Locating the pressure at which Cu2Se (Pn-3m) attains a target band gap

Calculations with HSE06 (unnamed code) are used to find the pressure that brings the band gap of Cu2Se (Pn-3m) to 2.840 eV, within 0.010 eV. Input structures were relaxed with PBEsol in a separate step. Calculations are available only at the following settings: 0, 1.5, 3 and 4.5 GPa.

An initial run at 0 GPa gives 2.978 eV. An extreme setting was tried first. Its result was too high, which leaves only the settings on one side of it. Of these, 1.5 GPa is run next and gives 2.903 eV. Taking the last two results as linear gives about 2.8 GPa for the target. The nearest available setting is 3 GPa, with 2.834 eV. With this result inside the tolerance, the search concludes after three runs.